Which of 9 crystals that contain chromium has a density of states near the Fermi level of 0.197 states/eV per atom, within 0.020 states/eV per atom? The density of states near the Fermi level is calculated for one candidate at a time, with WC in Quantum ESPRESSO 7.5. Structural relaxation was done beforehand, with PBEsol.

The candidates and their known values of the mean atomic mass are given below.

```
candidate                 mean atomic mass (u)
Cr2AlB2 (Cmmm)                           30.52
CrW3C2N2 (Fmm2)                          81.94
CrB4 (Immm)                              19.05
KCrF3 (cubic perovskite)                 29.62
CrSb (NiAs type)                         86.88
CrGe (P2_13)                             62.31
Li2CrSe2 (P-4m2)                         44.76
CrAs (NiAs type)                         63.46
CrW3CN3 (P3m1)                           82.19
```

Among crystals that contain chromium, a higher mean atomic mass mostly goes with a higher density of states near the Fermi level, according to earlier results. The search uses this to choose the next candidate.

We start with CrW3C2N2, which gives 0.377 states/eV per atom. The result lies above the target. The next candidate therefore has a lower mean atomic mass: CrAs, at 63.46 u, which gives 0.594 states/eV per atom. Against expectation, CrAs gives a value further from the target, so the mean atomic mass is only part of the picture. The search continues. Since the value is too high, we turn to CrB4, with a lower mean atomic mass of 19.05 u. The result is 0.101 states/eV per atom. A linear estimate from the last two results places the target near a mean atomic mass of 27.70 u. The closest remaining candidate is KCrF3 (29.62 u), which yields 0.183 states/eV per atom. After four runs, the answer is KCrF3, whose value of 0.183 states/eV per atom agrees with the target of 0.197 states/eV per atom.